### Searching films with (11-20) faces for a target electron affinity

Using PBE in VASP 6.6.1, we calculate the electron affinity of 10 films with (11-20) faces one after another until one reaches 3.5 eV within 0.1 eV.

The table below lists the band gap of each candidate from earlier calculations.

| candidate | crystal structure | film | band gap (eV) |
|---|---|---|---|
| Si6GeC(11-20) | P3m1 | 9.2 Å | 0.42 |
| CsRbI2(11-20) | R-3m | 8.1 Å | 3.18 |
| TiHgN2(11-20) | P3m1 | 3.4 Å | 1.59 |
| MgAlGaO4(11-20) | R3m | 6.3 Å | 2.46 |
| Ga5As3P2(11-20) | R3m | 4.0 Å | 1.68 |
| Si3SnC4(11-20) | P3m1 | 8.1 Å | 0.28 |
| TiSiC2(11-20) | R3m | 9.6 Å | 0.77 |
| Al2In3As2P3(11-20) | R3m | 6.2 Å | 0.61 |
| SrHfCO(11-20) | R3m | 6.9 Å | 0.84 |
| Cd4Te3Se(11-20) | R3m | 4.6 Å | 1.90 |

In earlier results for films with (11-20) faces, the electron affinity is mostly smaller where the band gap is larger. This guides which candidate we examine next.

For Ga5As3P2(11-20), the first candidate, we obtain an electron affinity of 3.7 eV. Since the result is too high, the next candidate has a larger band gap. For Cd4Te3Se(11-20) (1.90 eV), we obtain 3.6 eV. This crystal is the one sought, and the search ends.